Suppose we want the lattice parameter c of Ti2GeC (P6_3/mmc) to be 12.63 Å, give or take 0.01 Å. What pressure is needed? Calculations with LDA, using Quantum ESPRESSO 7.5, will tell us. Each calculation has to use one of the settings listed here: 0, 3, 6, 9 and 12 GPa.

We begin at 0 GPa, which gives 12.75 Å.

So far the value is too high. Since pressure usually shortens the lattice parameters, the next setting to try is 6 GPa, which gives 12.63 Å. This lies within the tolerance, so the search is finished after two runs.